### Screening crystals of space group C2 for a target effective hole mass

Which of 11 crystals of space group C2 has an effective hole mass of 0.516 mₑ within 0.080 mₑ? Candidates calculated in turn with PBEsol using GPAW 26.7.0. Structures relaxed beforehand with PBE.

Candidates with their minimum direct gap, as calculated before:

<table>
<tr><th>candidate</th><th>minimum direct gap (eV)</th></tr>
<tr><td>InB3O6</td><td>3.4</td></tr>
<tr><td>NaGaP2S7</td><td>1.9</td></tr>
<tr><td>ScB3O6</td><td>4.5</td></tr>
<tr><td>LuYSi2O7</td><td>4.6</td></tr>
<tr><td>Bi2AsPO8</td><td>3.4</td></tr>
<tr><td>SiGe3S8</td><td>1.9</td></tr>
<tr><td>Si2GeCO8</td><td>4.4</td></tr>
<tr><td>LaB3O6</td><td>4.9</td></tr>
<tr><td>CdHg5Te6</td><td>0.7</td></tr>
<tr><td>Ga6AsP5</td><td>1.3</td></tr>
<tr><td>Si3GeO8</td><td>4.6</td></tr>
</table>

Guide for the search: in earlier results for crystals of space group C2, effective hole mass mostly rises with minimum direct gap, a larger minimum direct gap going with a larger effective hole mass. Start with ScB3O6: 2.206 mₑ. Above target. The next candidate, NaGaP2S7, has a smaller minimum direct gap of 1.9 eV and returns 2.652 mₑ. Away from the target with NaGaP2S7, contrary to what minimum direct gap suggested. Continuing the search. Since the value lies above the target, we move to a smaller minimum direct gap and take CdHg5Te6, at 0.7 eV. It yields 0.570 mₑ. This crystal fits. No further candidates checked.